# Finding the pressure at which Sr2TiSnO6 (P4/mmm) reaches a chosen mean nearest-neighbour distance

Calculations with rigid-ion Morse in LAMMPS are used to find out which pressure brings the mean nearest-neighbour distance of Sr2TiSnO6 (P4/mmm) to 2.101 Å, to within 0.002 Å. Only a fixed set of settings is available for the runs, namely 0, 3, 6 and 9 GPa.

The first run, at 0 GPa, gives 2.137 Å. At this stage the value is too high. Since pressure usually brings the atoms closer together, the search moved to 6 GPa, and the calculation there gave 2.113 Å. Drawing a straight line through the last two results puts the target at about 9.0 GPa. The closest available setting is 9 GPa, and there the value is 2.102 Å. This meets the target of 2.101 Å within the tolerance, and the search ends.